We look for a density of 9.90 g/cm³, within 0.30 g/cm³, among 12 crystals that contain nitrogen. The density is calculated with CHGNet 0.3.0+D3(BJ) in the chgnet package, one candidate at a time.

Here is the mean atomic mass of each candidate. These values are already known.

\begin{tabular}{lr}
\hline
candidate & mean atomic mass (u) \\
\hline
TaNb3N4 (Pmm2) & 64.46 \\
Ta3N5 (Cmcm) & 76.61 \\
ScAl2N3 (P3m1) & 23.49 \\
AlIn3N4 (R3m) & 53.43 \\
Sc3In5N8 (Cmm2) & 51.31 \\
ZnGeN2 (Pna2\_1) & 41.51 \\
H4NF (P6\_3mc) & 6.17 \\
ScAl4InN6 (Cm) & 29.31 \\
AlN (rock salt) & 20.49 \\
Ge3N4 (P6\_3/m) & 39.13 \\
ZnSiN2 (R3m) & 30.37 \\
ScGa3N4 (P-43m) & 38.77 \\
\hline
\end{tabular}

Earlier results give us a rule of thumb for crystals that contain nitrogen. When the mean atomic mass is higher, the density is mostly higher too. This guides which candidate we try.

1. First candidate: ScAl2N3. Its density is 3.35 g/cm³.
2. We are below the target. So we look for a higher mean atomic mass. Ta3N5, at 76.61 u, gives 9.94 g/cm³.

Target met: Ta3N5 comes out at 9.94 g/cm³. In total we made two runs.